Among 8 crystals of space group R-3m, a crystal with a maximum atomic spin moment of 6.9 μB, within 0.1 μB, is sought. Calculations with PBEsol+SOC in VASP are carried out for one candidate after another. All calculations were performed on structures previously relaxed with PBEsol. The following table lists the candidates together with their density of states near the Fermi level, taken from earlier calculations.

| candidate | DOS within 0.2 eV of the Fermi level (states/eV per atom) |
|---|---|
| Ga2Fe4Co | 0.8 |
| CoPd | 1.1 |
| NiAu | 1.3 |
| CoAg | 1.1 |
| Gd2C | 0.7 |
| In2Fe4Co | 0.7 |
| CoW | 1.1 |
| MnFe | 1.6 |

Earlier results for crystals of space group R-3m show that those with a higher density of states near the Fermi level mostly have a smaller maximum atomic spin moment. This was used to guide the choice of candidates.

First, MnFe is calculated, giving a maximum atomic spin moment of 0.3 μB. A crystal with a lower density of states near the Fermi level is required, as the last value is too low. Gd2C, whose density of states near the Fermi level is 0.7 states/eV per atom, yields 6.9 μB. The target of 6.9 μB is matched within the tolerance by this crystal, and the search was closed after two runs.